This section seeks, among 14 crystals that contain vanadium, a crystal whose minimum direct gap equals 3.41 eV to within 0.10 eV, with each candidate calculated in turn using GLLB-SC as implemented in GPAW 26.7.0. Structural relaxation had been performed earlier with PBEsol, and the resulting crystal structures were used as they were. Already known for each candidate is the mean atomic mass, which the following table lists.

```
candidate   structure  mean atomic mass (u)
Na2NbVO6        Fm-3m                 28.58
CaV2O6           C2/m                 26.44
V2CdO6           C2/m                 34.48
NbVAg2O6        Fm-3m                 45.56
Cs2LiVS4         Fddd                 56.49
K2VAgSe4         Fddd                 69.11
K2TaVO6          Amm2                 40.61
V2O5             Pmmn                 25.98
Li2VBiO6           R3                 36.98
TaVO5            I4mm                 44.56
VGaS4            Cmcm                 41.48
Cs2SrV4O12     P4/mmm                 39.43
MgV2O6           C2/m                 24.69
VPO5             C2/m                 23.13
```

Previous results for crystals that contain vanadium suggest an opposing trend: where the mean atomic mass is higher, the minimum direct gap is mostly smaller, and the search draws on this.

The search opens with VGaS4, for which the minimum direct gap comes to 1.10 eV.

The result lies below the target, so the next candidate should have a lower mean atomic mass. This is VPO5, whose mean atomic mass is 23.13 u, and it yields 3.46 eV.

This is accordingly the crystal that the search set out to find.